Search over share of Ni replaced by Pt for a target transverse speed of sound in Ni4W (I4/m)

For Ni4W (I4/m), we searched for the share of Ni replaced by Pt at which the transverse speed of sound equals 2.288 km/s to within 0.020 km/s, using PET-OMat-S as implemented in UPET 0.3.1. The setting can take only the values 25, 50, 75 and 100 %, and no other values were available for the calculations.

At 100 %, the first calculation yields 2.162 km/s. Because the first run was made at an extreme setting and its value came out too low, the search can move in one direction only. With 50 %, the result is 2.365 km/s. Fitting a straight line to the last two points gives an estimate of about 69 %. The next run is at the nearest available setting, 75 %, and gives 2.274 km/s. This value is close enough to the target of 2.288 km/s, and no further runs are needed.

For reference, every run discussed so far is collected in the following table in the order it was made.

| share replaced (%) | transverse speed of sound (km/s) |
|---|---|
| 100 | 2.162 |
| 50 | 2.365 |
| 75 | 2.274 |